Which of 10 crystals of space group R3c has a band gap of 2.12 eV, within 0.20 eV? The band gap is calculated for one candidate at a time with HSE06 in VASP. The structures used here come from an earlier relaxation with PBEsol.

For all candidates, the mean atomic mass is known beforehand:

```
candidate,mean atomic mass (u)
ScGaO3,33
CdTiO3,42
CrBiO3,62
AlBiS3,66
MgGeSe3,67
YScO3,36
ScInO3,42
LaScO3,46
NaTaSe3,88
ScAlO3,24
```

Among crystals of space group R3c, a higher mean atomic mass mostly goes with a smaller band gap, according to earlier results. The search uses this. The search starts with YScO3, which gives 6.32 eV. Since the value is above the target, a candidate with a higher mean atomic mass follows: MgGeSe3, at 67 u. Result: 0.55 eV. Joining the last two results by a straight line, the target corresponds to a mean atomic mass near 59 u. Next is CrBiO3, at 62 u, giving 3.31 eV. The straight line through the last two results reaches the target at a mean atomic mass of about 64 u, and AlBiS3 (66 u) is closest among those left. It gives 2.07 eV. This crystal meets the criterion, so no further candidates are checked.